Search over biaxial strain in the (001) plane for a chosen volume per atom of TiSiC2 (Cm)

At which biaxial strain in the (001) plane does the volume per atom of TiSiC2 (Cm) come to 11.559 Å³, within 0.030 Å³? This was determined from PET-OMat-S calculations in UPET 0.3.1. The available settings are limited to -2.4, -1.2, 0, +1.2 and +2.4 %.

A first calculation was made at 0 %, giving 11.896 Å³.

The value so far is too high. Since stretching a crystal usually gives it more volume, the next run uses -1.2 %, which gives 11.721 Å³.

A straight line through the last two runs reaches the target at about -2.3 %. The nearest available setting is -2.4 %, which gives 11.548 Å³.

This falls within the tolerance, so the search is complete after three runs.